Question: at which biaxial strain in the (010) plane does the volume per atom of ZnCdO2 (Cm) reach 14.652 Å³, within 0.020 Å³? We answer this with PBE calculations in GPAW. The list of possible settings is fixed: -2, -1, 0, +1 and +2 %. Runs at other settings are not possible.

Run 1 is at 0 % and gives 14.411 Å³. The search stands at a value that is too low. It is known that stretching a crystal usually gives it more volume. Following that, the next setting is +1 %. It gives 14.529 Å³. Drawing a straight line through the last two results gives about +2.0 %. The next run is at +2 %, the nearest option. The result is 14.654 Å³. The result falls within the tolerance. The search is done, with three runs in total.